The aim is to identify, among 12 crystals that contain indium, a crystal whose band gap is 2.60 eV to within 0.05 eV. Candidates are calculated one after another with PBEsol using VASP.

For reference, the formation energies of the candidates, taken from earlier calculations, are as follows.

| candidate | structure | formation energy (eV/atom) |
|---|---|---|
| Li2YInO4 | I-4m2 | -2.3950 |
| GaInAsP | Ima2 | -0.2437 |
| In4AgAu3O8 | Imm2 | -1.0588 |
| ZnIn2Se4 | P-42m | -0.5582 |
| YIn3N4 | Cmmm | -0.3712 |
| ScAlGaInAs4 | Pm | -0.3891 |
| In2Cd3Pt3 | Pmm2 | -0.1937 |
| Y2ScInN4 | Cm | -1.3901 |
| In3AgAs2Te2 | P-4m2 | -0.2012 |
| AlGaIn2S6 | P-6m2 | -0.6375 |
| InAgSe2 | P-4m2 | -0.3600 |
| In2Pb2O5 | Ima2 | -1.3160 |

Among crystals that contain indium, a higher formation energy has mostly gone with a smaller band gap in earlier results, and the search uses this as a guide. The first calculation, for AlGaIn2S6, yields 0.35 eV. This result is too low. A crystal with a lower formation energy is therefore next. This is Li2YInO4, with a formation energy of -2.3950 eV/atom. It gives 2.60 eV. The search therefore ends with this crystal, having required two runs in total.